The goal is a crystal with a surface energy of 2.22 J/m², within 0.10 J/m². The candidates are 14 films with (11-20) faces. We compute them one after another with PET-OMat-S in UPET. For each candidate, the mean nearest-neighbour distance is known from previous calculations. These values are shown below.

\begin{tabular}{lrrr}
\hline
candidate & crystal structure & film & mean nearest-neighbour distance (Å) \\
\hline
CaSi2(11-20) & R-3m & 7.7 Å & 2.5591 \\
PbS(11-20) & P6\_3mc & 8.2 Å & 2.7026 \\
NbWCN(11-20) & P3m1 & 4.4 Å & 2.0837 \\
ZrSiC2(11-20) & P3m1 & 4.9 Å & 1.9505 \\
TiTaC(11-20) & P3m1 & 9.2 Å & 2.0941 \\
Mo2N(11-20) & R-3m & 4.4 Å & 1.9774 \\
Nb2PC(11-20) & P6\_3/mmc & 4.9 Å & 2.2456 \\
CoNiSi2Ge2(11-20) & R-3m & 7.7 Å & 2.3534 \\
GaIn2N3(11-20) & P3m1 & 5.1 Å & 2.0025 \\
InBBiAs(11-20) & R3m & 6.2 Å & 2.2812 \\
Al3CuAg(11-20) & P3m1 & 8.4 Å & 2.5447 \\
CoNiAs2(11-20) & P-3m1 & 7.2 Å & 2.3246 \\
Ga4SbAsP2(11-20) & R3m & 10.2 Å & 2.4224 \\
Al3InN4(11-20) & P3m1 & 6.4 Å & 1.8695 \\
\hline
\end{tabular}

Among films with (11-20) faces, those with a larger mean nearest-neighbour distance mostly have a lower surface energy, according to earlier results. The search uses this trend.

We start with Al3CuAg(11-20), which gives 0.81 J/m².

The result is too low. We therefore pick a crystal with a smaller mean nearest-neighbour distance: TiTaC(11-20), at 2.0941 Å. It gives 2.84 J/m².

Fitting a straight line to the last two results gives a mean nearest-neighbour distance of about 2.2317 Å. Of the candidates left, Nb2PC(11-20) lies closest with 2.2456 Å. The calculation returns 2.19 J/m².

This lies within the tolerance, so this crystal is the one looked for.